## Maximum zone-centre phonon frequency without LO shift of GaIn3Se3S (P3m1) as a function of pressure

The aim here is to find the pressure at which GaIn3Se3S (P3m1) has a maximum zone-centre phonon frequency without LO shift of 299.68 cm⁻¹, within 2.00 cm⁻¹. The maximum zone-centre phonon frequency without LO shift was calculated with r2SCAN+rVV10 in VASP. The setting can take only the values 0, 2, 4 and 8 GPa, and no other values were available for the calculations.

The search begins at 0 GPa, with a result of 280.65 cm⁻¹.

Because the first run was made at an extreme setting and its value came out too low, the search can move in one direction only. With 4 GPa, the result is 300.83 cm⁻¹. That result lies within the tolerance, so the search stops after two runs.